## Effect of strain along [1-100] under uniaxial stress on the band gap of GaIn3Te2Se2 (P3m1)

At which strain along [1-100] under uniaxial stress does the band gap of GaIn3Te2Se2 (P3m1) reach 0.60 eV, within 0.01 eV? Calculations with HSE03 in VASP 6.6.1 answer this. The crystal structures were relaxed with PBE+D3(BJ) before these calculations. The data set covers -0.5, 0, +0.5 and +1 % and no other settings.

The first run, at -0.5 %, gives 0.70 eV. The first result, from an end setting, was too high. Settings on one side are all that is left. We try 0 % next. The result is 0.67 eV. A straight line through the last two runs reaches the target at about +1.17 %. The nearest available setting is +1 %. It gives 0.60 eV. This is close enough to 0.60 eV. The search is complete.